Here we search for the biaxial strain in the (0001) plane that brings the mean nearest-neighbour distance of Si4SnC5 (R3m) to 1.9103 Å within 0.0008 Å, using LAK in VASP. We can only run the calculation at the following settings: -1.5, 0, +1.5 and +3 %.

Our first calculation is at 0 %. It gives 1.9051 Å. So far the result is too low. We know that stretching a crystal usually moves its atoms apart, and this tells us which side to move to. The next setting is +3 %, and it gives 1.9157 Å. From the last two runs, a straight line suggests +1.5 %. We take the nearest available setting, +1.5 %, and obtain 1.9106 Å. That is within the tolerance, and the search ends here.